To find a band gap of 2.004 eV within 0.070 eV among 14 crystals of space group Imm2, candidates are calculated one at a time with PBEsol0 in VASP. The structures had been relaxed with PBEsol before these calculations. The mean atomic mass of each candidate is already known:

```
candidate	mean atomic mass (u)
YScBN3	31.1
Cd3Te2Se	111.9
Sn2Pb4Sb2O13	72.3
Mg2Hg3O5	73.0
YScInN3	48.5
Al3SbAsP	51.4
GaIn2As2P	80.0
Mg2Hg3Te5	128.8
In3SbAsP	95.4
Ga3SbAsP	72.8
Mg2Hg3Se5	104.5
Hf2Pb4Sb2O13	78.0
Mg2Hg3S5	81.1
YScAlN3	33.8
```

Earlier results for crystals of space group Imm2 show that those with a higher mean atomic mass mostly have a smaller band gap, which guides the choice.

For the first candidate, Hf2Pb4Sb2O13, the band gap is 3.108 eV. Since the result is too high, we turn to a higher mean atomic mass and take Cd3Te2Se (111.9 u). It gives 2.003 eV. It is thus the crystal sought, identified after two runs.